# Screening crystals of space group P3m1 for a chosen mean nearest-neighbour distance

Calculations with r2SCAN+D3(BJ) in GPAW 26.7.0, one candidate at a time, are to find which of 14 crystals of space group P3m1 has a mean nearest-neighbour distance of 2.58 Å within 0.01 Å.

Already known for each candidate is the mean atomic mass, listed as follows.

| candidate | mean atomic mass (u) |
|---|---|
| MgZn2S3 | 42 |
| GeTeSe | 93 |
| CuAsPCl | 51 |
| TaMo3Se3S5 | 72 |
| GaAuS2 | 83 |
| TaNbTe2Se2 | 114 |
| Ga3AlN4 | 37 |
| AlGa3Sb4 | 90 |
| W2SeS3 | 90 |
| GeSeS | 61 |
| Al4Sb3As | 69 |
| ZrSeS | 67 |
| Ga4Hg4Se7S | 104 |
| ScGaTe3 | 99 |

Among crystals of space group P3m1, a higher mean atomic mass has mostly come with a larger mean nearest-neighbour distance in earlier results, which guides the selection. Starting with Ga3AlN4, the result is 1.93 Å. Since the result is too low, TaNbTe2Se2 is taken next, with its higher mean atomic mass of 114 u. It gives 2.66 Å. The last two results, joined by a straight line, point to a mean atomic mass of about 106 u. Of the remaining crystals, Ga4Hg4Se7S, with 104 u, is closest and gives 2.57 Å. After three runs, Ga4Hg4Se7S gives 2.57 Å and so meets the target.